Finding the pressure that gives TaBi2SbO10 (P4mm) the lattice parameter c we want

At which pressure does TaBi2SbO10 (P4mm) reach a lattice parameter c of 9.4093 Å, within 0.0300 Å? We answer that by running PBEsol calculations in VASP. The runs are limited to 0, 1.5, 3 and 4.5 GPa, with nothing in between.

First try: 0 GPa, which gives 9.7924 Å. So far the result is too high. The physics helps here: pressure usually shortens the lattice parameters. Following that, we pick 3 GPa, which comes out at 9.3896 Å. This is close enough to 9.4093 Å, within the tolerance, so the search is done after two runs.